Which of 8 crystals that contain potassium has a band gap of 3.1 eV, within 0.1 eV? Calculations with PBE0@PBE in GPAW 26.7.0 are run for one candidate at a time. Before these calculations, all structures had been relaxed with r2SCAN. The mean atomic mass is already known for every candidate. The table below lists it.

```
candidate,structure,mean atomic mass (u)
K2TaSbO6,P4/mmm,48
CsK2Bi,Heusler,105
KCdF3,cubic perovskite,42
KLaSn2O6,Fm-3m,51
K2PdBr4,P4/mmm,72
K2PdF4,P4/mmm,37
RbK2Cl3,Immm,45
K2PdCl4,P4/mmm,47
```

For crystals that contain potassium, the band gap has mostly decreased as the mean atomic mass increased in earlier results. The choice of the next candidate follows this pattern.

The calculation begins with K2PdF4 and yields 4.0 eV.

Too high a value calls for a higher mean atomic mass. The candidate K2TaSbO6, with 48 u, is calculated next and gives 3.1 eV.

It meets the target of 3.1 eV within the tolerance. The search ends after two runs.